Using the unnamed code with r2SCAN, we search for the biaxial strain in the plane normal to [001] at which the shortest interatomic distance of Se (P3_121) equals 2.383 Å to within 0.001 Å. The settings open to us are limited to -3.27, -2.46, 0, +0.86 and +3.29 %, so only these can be considered.

The first run, at +0.86 %, gives 2.371 Å. Since the result is too low and one run does not show which way to move, a second run follows at +3.29 %. It yields 2.365 Å. Fitting a straight line to the last two points, we expect the target at roughly −4.00 %. The closest available choice, −3.27 %, yields 2.383 Å. Since this falls within the tolerance, the search ends after three runs.